Among 12 crystals that contain silicon, we look for one whose minimum direct gap comes to 7.35 eV, with a tolerance of 0.10 eV. We compute the minimum direct gap candidate by candidate, using HSE06 in the unnamed code. Each candidate comes with a known mean atomic mass, listed in the table below.

<table>
<tr><th>candidate</th><th>mean atomic mass (u)</th></tr>
<tr><td>Zr2TiSiO8 (Cmm2)</td><td>32.20</td></tr>
<tr><td>BaSi2 (Pnma)</td><td>64.50</td></tr>
<tr><td>SiSe2 (C222_1)</td><td>62.01</td></tr>
<tr><td>ZnAu2SiSe2S2 (C2)</td><td>88.68</td></tr>
<tr><td>SiS2 (C222_1)</td><td>30.74</td></tr>
<tr><td>CdCuAgSiTe4 (I-4)</td><td>102.79</td></tr>
<tr><td>ZnAg2SiSe2S2 (C2)</td><td>66.41</td></tr>
<tr><td>Li2ZnSiSe2S2 (C2)</td><td>41.18</td></tr>
<tr><td>Ag2SiSe3 (Cmc2_1)</td><td>80.12</td></tr>
<tr><td>SiO2 (C222_1)</td><td>20.03</td></tr>
<tr><td>LuSiO (R-3m)</td><td>73.02</td></tr>
<tr><td>SiGe2SnO8 (Immm)</td><td>35.00</td></tr>
</table>

Earlier results for crystals that contain silicon show that those with a higher mean atomic mass mostly have a smaller minimum direct gap. I use this to guide the choice.

The search opens with SiS2, which gives 3.77 eV. The value falls short of the target. We therefore try SiO2, which has a lower mean atomic mass of 20.03 u, and obtain 7.41 eV. The result falls within the tolerance, so this is the crystal the search is after.